Selecting a crystal from crystals of space group Imm2 by its mean nearest-neighbour distance

The aim is to find, among 14 crystals of space group Imm2, a crystal with a mean nearest-neighbour distance of 2.2471 Å, accepted within 0.0200 Å. Each candidate is calculated separately with PBE, using VASP 6.6.1.

Each candidate's mean atomic mass is already known. The table below lists these values.

| candidate | mean atomic mass (u) |
|---|---|
| Si2GeSn3 | 80.8 |
| CoTc3 | 87.5 |
| GaIn4As3P2 | 81.6 |
| Ge3Sn3Pb4 | 140.3 |
| CsRbSnBrCl5 | 66.0 |
| ZnCdSnO3 | 57.4 |
| NbMoN2 | 54.2 |
| HfNb3N4 | 64.2 |
| ScInTeS2 | 70.3 |
| Zr2TaNb2N5 | 61.9 |
| Zr2InMo2Te8 | 116.2 |
| In2S3 | 65.2 |
| Ge2Sn5C3 | 77.5 |
| HgPb2Te3 | 166.3 |

In earlier results for crystals of space group Imm2, the mean nearest-neighbour distance mostly rises with the mean atomic mass, so that a higher mean atomic mass goes with a larger mean nearest-neighbour distance. The candidates are chosen accordingly.

The first crystal to be calculated is HfNb3N4, and the result is 2.2111 Å. Because the value is too low, the search turns to ScInTeS2, which has a higher mean atomic mass (70.3 u). The calculation gives 2.5425 Å. The result is above the target. The search therefore moves to a crystal with a lower mean atomic mass, In2S3 (65.2 u), which gives 2.4638 Å. With the results at hand and the rule that steered the search, a suitable crystal would have a mean atomic mass somewhere between 64.2 u and 65.2 u. Among the candidates not yet tried, none lies in that range, and the search is closed after three runs. For reference, the closest value found was 2.2111 Å, obtained for HfNb3N4.